Target: an effective electron mass of 1.36 mₑ ± 0.01 mₑ for TiGe3O8 (C2/m). Parameter varied: biaxial strain in the (010) plane. Method: r2SCAN+rVV10, VASP. No relaxation was performed at this stage. The structures had already been relaxed with r2SCAN. The available settings are limited to -1, 0, +1 and +2 %, and each run uses one of these.

First setting: -1 %. Result: 1.41 mₑ.

The first run used an end setting of the range and its result was too high, so only settings on one side remain. The next is 0 %, which gives 1.36 mₑ. That lies within the tolerance, and no further runs are needed.